# Sheets that contain magnesium screened for ionisation energy

Among 9 sheets that contain magnesium, I searched for one with an ionisation energy of 7.448 eV, within 0.060 eV. The calculations used PW91 in GPAW 26.7.0, one candidate per run. The mean nearest-neighbour distance of every candidate is already known from earlier calculations. I have listed them below.

| candidate | mean nearest-neighbour distance (Å) |
|---|---|
| MgCl2 | 2.522 |
| Mg3Br4Cl2 | 2.601 |
| Mg2SnBr6 | 2.734 |
| Mg2GeBr6 | 2.714 |
| Mg2PbBr6 | 2.739 |
| Mg3Br5Cl | 2.626 |
| Mg3BrCl5 | 2.539 |
| MgCdCl4 | 2.557 |
| MgBr2 | 2.698 |

Among sheets that contain magnesium, a larger mean nearest-neighbour distance mostly goes with a lower ionisation energy. That is what earlier results show. It guided my choice here. I started with MgCl2, which gives 8.337 eV. That is too high. So the next candidate has a larger mean nearest-neighbour distance: Mg3Br5Cl, at 2.626 Å. It gives 7.481 eV. This is the one. The search among the crystals stops here.